**A hunt through crystals of space group P6_3mc for a target minimum direct gap**

Here the goal is a minimum direct gap of 4.771 eV, to within 0.100 eV, and the candidates are 8 crystals of space group P6_3mc. Using PBE0 in the unnamed code, we calculate them one at a time. For the geometry, an earlier relaxation with PBE was used.

To guide the search, the mean atomic mass of each candidate is listed below:

| candidate | mean atomic mass (u) |
|---|---|
| GeC | 42 |
| CdS | 72 |
| MgS | 28 |
| SnC | 65 |
| La4MgS6O | 66 |
| SiC | 20 |
| HgS | 116 |
| ZnS | 49 |

Among crystals of space group P6_3mc, a higher mean atomic mass has mostly gone together with a smaller minimum direct gap in earlier results. That helps decide which candidate to try. The search begins with HgS, giving 0.894 eV. That falls short of the target, which points to a lower mean atomic mass. The choice is GeC, with a mean atomic mass of 42 u, and it comes out at 4.811 eV. With this result, the search is over: this is the crystal we wanted, found after two runs.